## Matching a set Young's modulus across crystals that contain titanium

Candidates are calculated one after another until one has a Young's modulus of 168 GPa, within 8 GPa. The pool holds 13 crystals that contain titanium. The method is PET-OMat-S in UPET 0.3.1.

Each candidate has a formation energy from earlier calculations. These values are collected in the table.

```
candidate      structure  formation energy (eV/atom)
Ti2VMoSi8           C222                     −0.5234
TiCoAs      half-Heusler                     −0.8351
Ti2CrN3             Immm                     −1.3211
TiTaSi2             Pmmm                     −0.3789
HfTiN2            P4/mmm                     −1.7753
TiTaPt2Si4          P2/m                     −0.5288
TiTaVC3             I4mm                     −0.6681
ZrTiSi2Ge2          F222                     −0.4736
Ti2NbMoSi8          C222                     −0.5414
Ti4HCl              P2/m                     −0.3039
TiMoGe             P-62m                     −0.4245
TiAl3Co4           Im-3m                     −0.5785
TiCoPtMo           F-43m                     −0.2535
```

Among crystals that contain titanium, a higher formation energy mostly goes with a lower Young's modulus. This rule comes from earlier results. It is used to pick the next candidate. Candidate one is Ti2VMoSi8. The calculated value is 297 GPa. The value is too high. The search moves to a higher formation energy. For TiCoPtMo, with −0.2535 eV/atom, the result is 152 GPa. If the last two results are joined by a straight line, the target corresponds to a formation energy of roughly −0.2833 eV/atom. Among those not yet calculated, Ti4HCl (−0.3039 eV/atom) is nearest, and the result is 106 GPa. The step to Ti4HCl went the wrong way. The rule of thumb does not always hold. The formation energy is one factor among others. A result that is too low calls for a lower formation energy. The candidate ZrTiSi2Ge2 has −0.4736 eV/atom. It yields 199 GPa. The linear estimate from the last two results is a formation energy of roughly −0.4170 eV/atom. TiMoGe, with −0.4245 eV/atom, is the closest of those left, and its result is 169 GPa. This crystal meets the target of 168 GPa. The search ends here.